# Searching crystals of four elements for a crystal with a given minimum direct gap

Our aim is a crystal with a minimum direct gap of 0.283 eV, within 0.070 eV, among 16 crystals of four elements. We calculate candidates one after the other with LDA in GPAW 26.7.0. Before these calculations, r2SCAN+D3(BJ) relaxes all crystal structures. We already know the mean atomic mass of all candidates, as the following table shows.

\begin{tabular}{lrr}
\hline
candidate & structure & mean atomic mass (u) \\
\hline
Ga6In2Te3Se5 & P3m1 & 89.10 \\
ScH4NF4 & I4/mcm & 13.90 \\
In8Te2Se3S3 & Cm & 94.18 \\
ZrHf2Se4S2 & Cm & 92.02 \\
In4TeSeS2 & Cm & 91.25 \\
Hg4TeSO8 & P2 & 77.86 \\
Pt2SnSe4S2 & C2 & 98.76 \\
ZrHfSe3S & Cm & 89.78 \\
GaIn3Se2S2 & Pm & 79.53 \\
Ga3InSe3S & P3m1 & 74.12 \\
PtSn2Se5S & Cm & 95.49 \\
H5C5N3O & P-1 & 8.79 \\
Mg2In2Te2S3 & P-3m1 & 69.96 \\
SrBiS2F & P4/nmm & 75.94 \\
GaB3PN3 & Pmm2 & 21.89 \\
Cu2WP2Cl2 & Fmm2 & 63.40 \\
\hline
\end{tabular}

For crystals of four elements, earlier results show that the minimum direct gap mostly falls as the mean atomic mass rises, with a higher mean atomic mass giving a smaller minimum direct gap. This steers the search.

The first candidate is GaIn3Se2S2, and its minimum direct gap comes out at 0.440 eV. We are above the target and move to a higher mean atomic mass: Ga6In2Te3Se5, at 89.10 u, yields 0.289 eV. The result for Ga6In2Te3Se5, 0.289 eV, meets the target of 0.283 eV, so we stop here.